For SiO2 (I4/mmm), the question is which strain along [100] under uniaxial stress gives a volume per atom of 17.60 Å³, with a tolerance of 0.01 Å³. The runs use PBEsol in Quantum ESPRESSO. Calculations are available only at -3, -2, -1 and 0 %.

The calculation at 0 %, the first in the series, gives 17.65 Å³. The value found up to this point is too high. Stretching a crystal usually gives it more volume, so the search moves to −2 %, where the result is 17.50 Å³.

A linear estimate from the two latest runs gives about −0.7 %. Running at −1 %, the closest available setting, yields 17.60 Å³. That is close enough to the target of 17.60 Å³, and the search stops here.

The following table gives every run mentioned above, listed in the order they were made.

```
strain (%)  volume per atom (Å³)
0                          17.65
−2                         17.50
−1                         17.60
```